Among 12 crystals of space group P3m1 that contain oxygen, we look for one with a lattice parameter a of 3.32 Å, to within 0.01 Å. Candidates are calculated one after another with vdW-DF-C09 in SIESTA.

The candidates, with their known mean atomic mass:

```
candidate  mean atomic mass (u)
Zn5CuO6                    40.5
Zn5CdO6                    44.6
ZnCdO2                     52.4
Zn2CuO3                    40.4
ZnHgO2                     74.5
MgZnO2                     30.4
ZnGeO2                     42.5
MgZn2O3                    33.8
MgZn5O6                    37.3
Zn2CdO3                    48.5
LaYO3                      55.2
ZnSnO2                     54.0
```

Among crystals of space group P3m1 that contain oxygen, a higher mean atomic mass has mostly gone with a larger lattice parameter a in earlier results. The search uses this as a guide. We start with Zn5CdO6. The result is 3.28 Å. The last result is too low, so the next candidate has a higher mean atomic mass: ZnCdO2, with 52.4 u. It gives 3.40 Å. The linear estimate from the last two results is a mean atomic mass of about 47.2 u. The closest remaining candidate is Zn2CdO3, at 48.5 u, which gives 3.31 Å. The tolerance is met, and the search ends with this crystal.